Results of the lattice thermal conductivity at 300 K search over crystals of four elements

Which of the 16 crystals of four elements has a lattice thermal conductivity at 300 K of 4.0 W/(m K), give or take 1.0 W/(m K)? I checked one candidate at a time with PBEsol calculations in the unnamed code. For each candidate, the transverse speed of sound is known from previous calculations:

| candidate | transverse speed of sound (km/s) |
|---|---|
| MgZnCd2O4 (Amm2) | 2.17 |
| TlCd2AgSe4 (I-42m) | 1.48 |
| Zn3CdTe2Se2 (P3m1) | 1.90 |
| Al2In2BiP3 (Amm2) | 2.48 |
| ZnCu2GeSe4 (I-4) | 2.29 |
| Al2Ga2InN5 (Imm2) | 4.18 |
| AlInBP3 (Cm) | 3.82 |
| GaIn4As2P3 (Imm2) | 2.53 |
| MgGaInO4 (Imma) | 3.47 |
| Al2GaInSb4 (P3m1) | 2.27 |
| Hg4Te2SeS (P3m1) | 1.30 |
| Ga4B2Sb3As3 (P3m1) | 2.42 |
| CdHgSeS (Pmm2) | 1.52 |
| AlIn4As2P3 (R3m) | 2.57 |
| CdAg2SnTe4 (I-42m) | 1.49 |
| Zn5Cd2Te6S (R3m) | 1.87 |

For crystals of four elements, previous results suggest that the transverse speed of sound and the lattice thermal conductivity at 300 K mostly rise together. Candidates with a higher transverse speed of sound should therefore have a higher lattice thermal conductivity at 300 K, and I chose on that basis.

Starting with GaIn4As2P3, I got a lattice thermal conductivity at 300 K of 17.4 W/(m K). Since the result was too high, I moved to a crystal with a lower transverse speed of sound, Zn3CdTe2Se2 (1.90 km/s), and got 4.2 W/(m K). That matches the target of 4.0 W/(m K), so the search among the crystals ended here after two runs.